### Searching crystals of space group P1 that contain sulfur for a wanted density

This entry follows a search among 9 crystals of space group P1 that contain sulfur for a density of 5.4 g/cm³, to within 0.2 g/cm³. Each candidate was calculated in turn with LDA in VASP. For each candidate the mean atomic mass is already known. It is listed here.

| candidate | mean atomic mass (u) |
|---|---|
| Bi4Sb4Te10SeS | 135.50 |
| AlTlCu2SeS3 | 66.70 |
| Ba4Se3S5 | 78.88 |
| AlInCu2SeS3 | 55.51 |
| Sc2CdS4 | 47.22 |
| Bi2Sb2Te5S | 133.15 |
| Zr3HfTe2S2O4 | 69.62 |
| ZrHf3Te2S2O4 | 84.17 |
| Hf4SO7 | 71.50 |

Earlier results for crystals of space group P1 that contain sulfur show that those with a higher mean atomic mass mostly have a higher density. This guides the choice of the next candidate. The search begins with Zr3HfTe2S2O4, which gives 7.1 g/cm³. Since the value is too high, the next candidate should have a lower mean atomic mass. That is Sc2CdS4, at 47.22 u, and it yields 3.2 g/cm³. A linear estimate from the last two results points to a mean atomic mass near 59.86 u. The closest remaining candidate is AlInCu2SeS3, at 55.51 u, which yields 4.7 g/cm³. A straight line through the last two results puts the target at a mean atomic mass of about 59.38 u. Of the crystals left, AlTlCu2SeS3 comes nearest (66.70 u), and it gives 5.5 g/cm³. This crystal meets the target of 5.4 g/cm³ and is the one we wanted. The search took four runs.